The question here is which of 12 crystals of space group Pmm2 has a density of 8.038 g/cm³, within 0.500 g/cm³. The density was calculated with r2SCAN in the unnamed plane-wave code, for one candidate at a time.

We list below the mean atomic mass of all candidates, which is known beforehand.

```
candidate     mean atomic mass (u)
HfTi2Ta2NbN6                  67.8
AgPtW2                       167.7
ScTaPb2O6                     73.6
LaTaPb2O6                     83.0
Ti2TaWSi4                     71.6
RbCeSeO                       80.1
Zn3CdS4                       54.6
In4Ni6AgPd                    85.5
HfTa2NbN4                     86.2
InAu3                        176.4
MnCd3S4                       65.1
BaTi2PbO6                     53.6
```

The choice is guided by earlier results for crystals of space group Pmm2: those with a higher mean atomic mass mostly also have a higher density.

A first calculation for BaTi2PbO6 gives 6.862 g/cm³.

The result falls short of the target, which points to a crystal with a higher mean atomic mass. For MnCd3S4, with 65.1 u, the value is 4.431 g/cm³.

For MnCd3S4, the value moved away from the target instead of toward it. Clearly the mean atomic mass is not the only factor, but the search goes on. Since the result is too low, we moved to a higher mean atomic mass and calculated In4Ni6AgPd (85.5 u), obtaining 8.677 g/cm³.

A straight line through the last two results puts the target at a mean atomic mass of about 82.4 u. Of the candidates left, LaTaPb2O6 comes nearest (83.0 u), and it gives 7.908 g/cm³.

With this result, the crystal is identified after four runs.